At which biaxial strain in the (100) plane does the maximum zone-centre phonon frequency without LO shift of ThPt2Si2 (I4/mmm) reach 481.0 cm⁻¹, within 3.0 cm⁻¹? We answer this with PET-MAD-S 1.6 calculations in UPET 0.3.1. Calculations can be done at -3.6, -2.4, -1.2 and 0 % only, which sets the resolution of the answer.

We start at 0 % and obtain 428.1 cm⁻¹. Run one was made at the edge of the available settings. Its value was too low, which leaves settings on one side only. Setting −1.2 % comes next and gives 447.8 cm⁻¹.

From the last two runs, a linear estimate gives −3.2 %. At −3.6 %, the closest available setting, the result is 481.7 cm⁻¹. With this, the target is met and the search is complete.